## The formation energy of crystals of space group Ima2 that contain oxygen and a search for a set value

The task is to find, among 12 crystals of space group Ima2 that contain oxygen, a crystal whose formation energy is -2.403 eV/atom within 0.060 eV/atom. Each candidate is calculated in turn with PBE, using VASP. The following table gives the known mean atomic mass for every candidate.

| candidate | mean atomic mass (u) |
|---|---|
| In2TeO | 93 |
| SnSiO4 | 35 |
| Ca2Sc2O5 | 28 |
| Ba2In2O5 | 65 |
| SiO2 | 20 |
| Ca2Ga2O5 | 33 |
| SiGeO4 | 27 |
| HfGeO4 | 53 |
| Sr2In2O5 | 54 |
| In2Pb2O5 | 80 |
| BaSrI2O | 99 |
| Ca2In2O5 | 43 |

Among crystals of space group Ima2 that contain oxygen, a higher mean atomic mass mostly goes with a higher formation energy, as earlier results show. The search uses this to pick candidates. First comes Ca2Sc2O5, whose formation energy is -3.227 eV/atom. The value falls short of the target. A crystal with a higher mean atomic mass is next, Ba2In2O5 with 65 u, and it gives -2.045 eV/atom. A straight line through the last two points reaches the target at a mean atomic mass near 54 u. Closest among the rest is Sr2In2O5, with 54 u, giving -2.111 eV/atom. Above the target: the next choice is Ca2In2O5, with a lower mean atomic mass of 43 u, giving -2.132 eV/atom. The value exceeds the target. A crystal with a lower mean atomic mass is next, Ca2Ga2O5 with 33 u, and it gives -2.380 eV/atom. That meets the tolerance. The search ends here after five runs.